This page records a search for the biaxial strain in the (001) plane at which the volume per atom of CdMoTeO6 (P-42_1m) comes to 13.9 Å³, with a tolerance of 0.1 Å³. All runs use PBE+D3(BJ) in VASP. We can run calculations at -1.2, 0, +1.2 and +2.4 % and at no other settings.

We start at +1.2 %, which gives 14.4 Å³.

The current value is too high. It is known that stretching a crystal usually gives it more volume, so 0 % is the sensible next step. The run at 0 % gives 14.2 Å³.

On a straight line through the two most recent points, the target would be met at about −1.8 %. The closest available setting, −1.2 %, gives 13.9 Å³.

This meets the target of 13.9 Å³ within the tolerance, so no further runs are needed.